The task is to find the strain along [0001] under uniaxial stress at which TiCu (WC type) has a volume per atom of 14.242 Å³, within 0.005 Å³. The calculations are carried out with PET-OMat-S in UPET 0.3.1. Calculations can only be run at the following settings: -2.4, -1.6, -0.8 and 0 %.

The first calculation is made at 0 % and gives 14.353 Å³. The current value is too high, and stretching a crystal usually gives it more volume. This points towards −1.6 %, where the result is 14.291 Å³. A linear estimate from the last two runs puts the target at about −2.86 %. The nearest setting we can use is −2.4 %, giving 14.245 Å³. The target of 14.242 Å³ is met within the tolerance, and the search ends here.

The table below lists every run described above, in the order in which they were carried out.

| strain (%) | volume per atom (Å³) |
|---|---|
| 0 | 14.353 |
| −1.6 | 14.291 |
| −2.4 | 14.245 |